To find the biaxial strain in the (110) plane that gives Sr2TiSnO6 (P4/m) a minimum direct gap of 3.10 eV (within 0.02 eV), I ran VASP with PBE at several settings. We can only run it at -2.25, -1.5, -0.75 and 0 %.

I began with a run at 0 %. It came out at 2.96 eV. The first run used a setting at one end of the range, and its value was too low. So only settings on one side are left. Next I tried -0.75 %. It gives 3.05 eV. A straight line through the last two runs reaches the target at about -1.17 %. The nearest available setting is -1.5 %. It gave 3.14 eV. -1.5 % and -0.75 % are neighbours among the settings. The target of 3.10 eV lies between their results, but neither is within the tolerance. The closest is -1.5 %, with 3.14 eV. A straight line between the two reaches the target at about -1.17 %.